### Selecting from crystals that contain zinc by minimum direct gap

The task is to find which of 12 crystals that contain zinc has a minimum direct gap of 1.933 eV, within 0.100 eV. The minimum direct gap is calculated for one candidate at a time, with r2SCAN in VASP. A prior relaxation with PBE provided the structures for these calculations. The candidates and their known mean atomic mass are listed below.

\begin{tabular}{lrr}
\hline
candidate & structure & mean atomic mass (u) \\
\hline
Zn2CdS3 & I-4m2 & 57 \\
MgZnO2 & R3m & 30 \\
MgZn2CdTe4 & Cm & 97 \\
MgZn3CdS5 & R3m & 49 \\
Mg3ZnSe2S2 & I4/mmm & 45 \\
ZrTiZn2O6 & R3 & 37 \\
Mg3ZnSe4 & Cm & 57 \\
Zn3Se2S & Imm2 & 64 \\
Zn2GeSnO6 & R3 & 42 \\
MgZnSi2N4 & Pc & 25 \\
Cu2ZnSnS4 & Pmn2\_1 & 55 \\
ZnCd2Te3 & P6\_3mc & 112 \\
\hline
\end{tabular}

For crystals that contain zinc, earlier results link mean atomic mass and minimum direct gap. A higher value of one mostly comes with a lower value of the other. The choice of candidates follows this.

Candidate 1 is ZrTiZn2O6, with a minimum direct gap of 3.721 eV. Too high a value calls for a higher mean atomic mass. The next candidate is Zn3Se2S, at 64 u. The result is 1.906 eV. This value is close enough to the target. No further crystal is checked.